This search uses HSE06 in the unnamed code to calculate the minimum direct gap of 14 films with (100) faces, one at a time, until one comes to 2.1 eV within 0.1 eV.

Each candidate's mean nearest-neighbour distance is available from earlier work, summarised here:

<table>
<tr><th>candidate</th><th>crystal structure</th><th>film</th><th>mean nearest-neighbour distance (Å)</th></tr>
<tr><td>Sr2MgSb2(100)</td><td>Cmc2_1</td><td>9.5 Å</td><td>2.9840</td></tr>
<tr><td>ScHfTaO6(100)</td><td>P4_2nm</td><td>9.6 Å</td><td>1.9495</td></tr>
<tr><td>MgAg2GeTe4(100)</td><td>I-42m</td><td>15.8 Å</td><td>2.6469</td></tr>
<tr><td>Sr2ZnCu2S2O2(100)</td><td>I4/mmm</td><td>4.0 Å</td><td>2.2090</td></tr>
<tr><td>LaZnPO(100)</td><td>P4/nmm</td><td>8.0 Å</td><td>2.3288</td></tr>
<tr><td>Ba2ZrO4(100)</td><td>I4/mmm</td><td>6.3 Å</td><td>2.2281</td></tr>
<tr><td>CdSn4Se5(100)</td><td>I4/m</td><td>9.3 Å</td><td>2.7327</td></tr>
<tr><td>TeO2(100)</td><td>P4_12_12</td><td>9.7 Å</td><td>1.8514</td></tr>
<tr><td>AlCu2BS4(100)</td><td>I-4</td><td>10.1 Å</td><td>2.0326</td></tr>
<tr><td>Bi2SO2(100)</td><td>Pnnm</td><td>3.8 Å</td><td>2.2301</td></tr>
<tr><td>SrAlGaS4(100)</td><td>P4/nbm</td><td>11.0 Å</td><td>2.3798</td></tr>
<tr><td>TaZn2N3(100)</td><td>Cmc2_1</td><td>14.6 Å</td><td>1.9409</td></tr>
<tr><td>Ca2PtO4(100)</td><td>Pbam</td><td>8.6 Å</td><td>2.0748</td></tr>
<tr><td>AlAgHg2S4(100)</td><td>I-42m</td><td>14.4 Å</td><td>2.3384</td></tr>
</table>

Among films with (100) faces, a larger mean nearest-neighbour distance has mostly gone with a smaller minimum direct gap in earlier results. That is used here to pick candidates.

For the first candidate, TaZn2N3(100), the calculated minimum direct gap is 3.7 eV.

Too high, so the next pick has a larger mean nearest-neighbour distance. That is LaZnPO(100), at 2.3288 Å, and it comes out at 2.0 eV.

This crystal meets the target, so the search is done.